In this example we search for a value of the strain along [100] under uniaxial stress. At that value, the volume per atom of TiTaVWC2 (Pm) should be 12.740 Å³, give or take 0.006 Å³. We use MACE-MPA-0 in MACE for every run. Keep in mind that only a few settings are available. They are 0, +0.75, +1.5 and +2.25 %.

Let us start with +0.75 %. The result is 12.651 Å³. The current value is too low. Here the physics helps, since stretching a crystal usually gives it more volume. The next setting is therefore +1.5 %. It gives 12.694 Å³. The last two runs define a straight line. That line hits the target near +2.30 %. We run at +2.25 %, the nearest setting, and obtain 12.738 Å³. This result is within the tolerance. No more runs are needed.